**Selecting from crystals that contain titanium by formation energy**

Among 10 crystals that contain titanium, we look for a formation energy of -2.8827 eV/atom, within 0.1000 eV/atom. The formation energy of each candidate is calculated in turn, with PBE in GPAW.

Before starting, it helps to look at what is already known. The volume per atom of each candidate has been calculated before and is given below.

<table>
<tr><th>candidate</th><th>structure</th><th>volume per atom (Å³)</th></tr>
<tr><td>TiWC</td><td>R3m</td><td>12.8</td></tr>
<tr><td>HfTi2O6</td><td>P-3m1</td><td>10.0</td></tr>
<tr><td>HfTiGe2</td><td>Amm2</td><td>17.7</td></tr>
<tr><td>TiCu2Pt</td><td>F-43m</td><td>14.1</td></tr>
<tr><td>Ti3Nb3Al2C4</td><td>P3m1</td><td>13.0</td></tr>
<tr><td>Ti2NbAlC2</td><td>P3m1</td><td>13.0</td></tr>
<tr><td>TiRuPb2O6</td><td>P4/mmm</td><td>12.5</td></tr>
<tr><td>TiNiCu2</td><td>F-43m</td><td>12.7</td></tr>
<tr><td>TiIr6SiGe5</td><td>P-6m2</td><td>15.8</td></tr>
<tr><td>SrTi2PbO6</td><td>P4/mmm</td><td>12.4</td></tr>
</table>

Earlier results for crystals that contain titanium show that those with a larger volume per atom mostly have a higher formation energy. We use this to guide the choice.

For Ti3Nb3Al2C4, our first candidate, the calculation gives -0.7466 eV/atom. That is too high, so we turn to a crystal with a smaller volume per atom: HfTi2O6, with 10.0 Å³. It gives -2.9338 eV/atom. This crystal is the one we were looking for, since its result lies within the tolerance of the target.